The shear modulus of 12 crystals that contain scandium is calculated one candidate at a time, with LDA in Quantum ESPRESSO, until one comes within 4 GPa of 38 GPa. The formation energy of each candidate, known from earlier calculations, is listed in the following table.

```
candidate,formation energy (eV/atom)
ScInCu2O4 (P-3m1),-2.011
Sc3PbS4 (Pm-3m),-1.553
YScN2 (Pmmn),-2.154
YSc2AlN4 (P2/m),-1.899
Sc3Au2Pt (P-3m1),-0.980
ScAlIn2N4 (Cmmm),-0.853
ScInO3 (R3c),-2.890
ScPt (CsCl type),-1.234
YScN2 (P4/mmm),-2.137
Sc3AuN (Pm-3m),-1.357
ScAlCu2O4 (P-3m1),-2.447
Sc2ZnCd (Heusler),-0.355
```

For crystals that contain scandium, a higher formation energy has in earlier results usually been accompanied by a lower shear modulus. The next candidate was selected accordingly.

YScN2 (P4/mmm) is calculated first and gives 148 GPa. This result is too high, so a crystal with a higher formation energy is taken next: ScAlIn2N4, with -0.853 eV/atom. It gives 124 GPa. The result lies above the target, so Sc2ZnCd, whose formation energy is higher at -0.355 eV/atom, is calculated next. It yields 41 GPa. As the result lies within the tolerance, the search ended with this crystal.